# Which of the crystals of space group P2/c comes closest to a target longitudinal speed of sound

Among 10 crystals of space group P2/c, which one reaches a longitudinal speed of sound of 6.39 km/s, within 0.10 km/s? Candidates are calculated one by one with SevenNet-l3i5 in SevenNet 0.13.0.

For all candidates, the mean atomic mass is known beforehand:

```
candidate  mean atomic mass (u)
Pb4SeS3                   125.5
AlGaCu2O4                  36.0
YNbO4                      41.0
GaInAg2O4                  58.0
NbAlO4                     30.6
NbGaO4                     37.8
TaNb2In                   120.4
SnSiO3                     39.0
TiTaV2C4                   47.3
Ta3NbC4                    85.5
```

For crystals of space group P2/c, earlier results suggest that a higher mean atomic mass usually comes with a lower longitudinal speed of sound, so the choice follows that trend.

First up is NbAlO4, which gives 7.64 km/s.

Since the result is above the target, I picked GaInAg2O4, with a higher mean atomic mass of 58.0 u, and got 4.86 km/s.

Based on a straight line through the previous two results, a mean atomic mass of about 42.9 u should do it. That makes YNbO4 (41.0 u) the best choice left, and it gives 6.38 km/s.

This crystal matches 6.39 km/s within tolerance, which ends the search.